Among 9 crystals that contain hydrogen, we look for a volume per atom of 19.06 Å³ within 0.80 Å³, computing each candidate with r2SCAN in GPAW. The following table gives the known mean atomic mass of each candidate:

| candidate | structure | mean atomic mass (u) |
|---|---|---|
| YH2 | fluorite | 30 |
| CdHClO | P6_3mc | 41 |
| CsNaHI | P4mm | 71 |
| CsSrH3 | cubic perovskite | 45 |
| MgB2H8 | P4_2nm | 5 |
| PbHCl | P4/nmm | 81 |
| CsBaH3 | cubic perovskite | 55 |
| CoH | rock salt | 30 |
| HfH2 | fluorite | 60 |

The choice follows a trend seen in earlier results for crystals that contain hydrogen. Those with a higher mean atomic mass mostly also have a larger volume per atom. The first candidate is CoH, and its volume per atom comes out as 6.30 Å³. Too low. Next comes HfH2, with a higher mean atomic mass of 60 u. We obtain 8.70 Å³. This is too low, so we take a crystal with a higher mean atomic mass next: PbHCl, whose mean atomic mass is 81 u. It gives 19.25 Å³. We accept PbHCl, which gives 19.25 Å³ and thus meets the target after three runs.